## Which of the crystals of space group P3m1 has the wanted elastic constant C33?

The goal is an elastic constant C33 of 182.17 GPa, within 5.00 GPa. There are 8 crystals of space group P3m1 to choose from, and each is calculated with PET-MAD-S 1.6+D3(BJ) in UPET only when needed. Earlier calculations give the mean nearest-neighbour distance of each candidate, listed in the table below.

```
candidate,mean nearest-neighbour distance (Å)
GaAlP2,2.354
Mg2TeS,2.527
Zr2HfSe3S3,2.599
Hf3TiSe4S4,2.554
Ga3In5Se6S2,2.540
ZrHfTi2S8,2.489
AlGaInP3,2.382
GaAlAs2,2.444
```

Earlier results for crystals of space group P3m1 show that those with a larger mean nearest-neighbour distance mostly have a lower elastic constant C33, and this guides the choice.

First, AlGaInP3 is calculated, giving 158.02 GPa.

With the value below the target, GaAlP2 is chosen for its smaller mean nearest-neighbour distance of 2.354 Å. It yields 183.71 GPa.

Here the search ends, since this is the crystal we wanted.